Which pressure brings La4N2O3 (P-6m2) to the wanted lattice parameter c?

At which pressure does the lattice parameter c of La4N2O3 (P-6m2) come to 3.547 Å, within 0.002 Å? We run PBE calculations in SIESTA to find out. We restrict the search to 0, 1.5, 3 and 4.5 GPa, since the setup allows runs at these settings only.

At 0 GPa, the first calculation yields 3.577 Å. The current value is too high, and pressure usually shortens the lattice parameters. The next run therefore uses 3 GPa and returns 3.546 Å. This lies within the tolerance, and the search closes after two runs. If we interpolate between the runs, exactly 3.547 Å falls at about 2.90 GPa.